**Finding the right biaxial strain in the (0001) plane for the density of Re (hcp)**

You wanted to know what biaxial strain in the (0001) plane brings the density of Re (hcp) to 20.709 g/cm³, give or take 0.070 g/cm³. I ran AM05 calculations in VASP to find out. We can run at -2.4, -1.2, 0, +1.2 and +2.4 %, but not at anything in between or beyond those.

Starting at -2.4 %, I obtained 22.111 g/cm³. So far the value had come out too high. As stretching a crystal usually lowers its density, the sensible next step was -1.2 %, and that run gave 21.752 g/cm³. A linear estimate from the last two points puts the target at roughly +2.3 %, so the next run was at +2.4 %, the closest available setting, giving 20.754 g/cm³. That falls within the tolerance, so no further runs were needed.